How to screen point defects in crystals that contain caesium for a target change in volume per atom

Using PET-MAD-S 1.6 in UPET 0.3.1, we will calculate the change in volume per atom of 13 point defects in crystals that contain caesium one by one until we find one at 1.18 %, allowing a deviation of 0.20 %.

Earlier calculations give the distance to the site's neighbours of each candidate, listed in the table below.

| candidate | crystal structure | defect | mean distance to neighbours (Å) |
|---|---|---|---|
| Cs2Te3 | Cmc2_1 | 12.5% Ba | 3.709 |
| CsBC7 | Amm2 | 3.57% P | 1.690 |
| Cs2WCl6 | Fm-3m | O-doped, cell of 36 atoms | 1.703 |
| CsLaSi4 | C222_1 | 25% K | 3.710 |
| CsRbPtI6 | F-43m | Ba-doped, cell of 36 atoms | 3.895 |
| Cs2SnCl6 | Fm-3m | 12.5% Ba | 3.503 |
| Cs2SiSe4 | C2/m | Ga-doped, cell of 28 atoms | 2.415 |
| CsAu | CsCl type | Cu-doped, cell of 32 atoms | 3.715 |
| Cs2SeBr6 | Fm-3m | Ba-doped, cell of 36 atoms | 3.661 |
| Cs2LiIrC6N6 | Fm-3m | K-doped, cell of 32 atoms | 3.830 |
| Cs2P3 | Fmmm | K-doped, cell of 30 atoms | 3.521 |
| Cs2SnI6 | Fm-3m | Bi-doped, cell of 36 atoms | 3.085 |
| CsGaRe2O6 | P4/mmm | Nb-doped, cell of 30 atoms | 2.053 |

Since earlier results for point defects in crystals that contain caesium show that a larger distance to the site's neighbours mostly comes with a smaller change in volume per atom, the distance to the site's neighbours gives us a hint about where to look.

As a first try, CsBC7 with 3.57% P gives 3.56 %. Because the result is too high, we choose Bi-doped Cs2SnI6, whose distance to the site's neighbours of 3.085 Å is larger. Its result is 1.18 %. Here we have found the crystal we wanted, after two runs.